Using LAMMPS 22 Jul 2025 with Stillinger-Weber, we go through 11 crystals of space group R3m, one at a time, to find an elastic constant C12 of 36.4 GPa within 1.0 GPa. For each candidate, the mean nearest-neighbour distance is known from earlier calculations and appears below.

\begin{tabular}{lr}
\hline
candidate & mean nearest-neighbour distance (Å) \\
\hline
Zn5Cd2SeS6 & 2.376 \\
Zn4TeSe3 & 2.477 \\
Cd4HgSe5 & 2.621 \\
ZnCd2HgSe2S2 & 2.492 \\
Cd2TeSe & 2.667 \\
Cd4HgTe4Se & 2.743 \\
Zn2Hg2TeSe2S & 2.510 \\
Zn2Cd3Te3S2 & 2.561 \\
Cd5Te2SeS2 & 2.613 \\
Hg7Se2S5 & 2.551 \\
Zn4CdTe2Se3 & 2.519 \\
\hline
\end{tabular}

Earlier results give us a hint for crystals of space group R3m. Those whose mean nearest-neighbour distance is larger mostly have an elastic constant C12 that is lower, so we pick candidates with that in mind. We start with Zn5Cd2SeS6, whose elastic constant C12 comes out as 58.1 GPa. We need to come down, so we try a larger mean nearest-neighbour distance: Zn2Cd3Te3S2 at 2.561 Å, which gives 40.6 GPa. A linear estimate from the last two results points to a mean nearest-neighbour distance near 2.605 Å. Among those left, Cd5Te2SeS2 is closest with 2.613 Å, and its result is 30.7 GPa. This search ends without a hit. The guiding rule, together with the three runs made, suggests a mean nearest-neighbour distance somewhere from 2.561 Å to 2.613 Å, yet every candidate left to try sits outside that range. The nearest value came from Zn2Cd3Te3S2, at 40.6 GPa.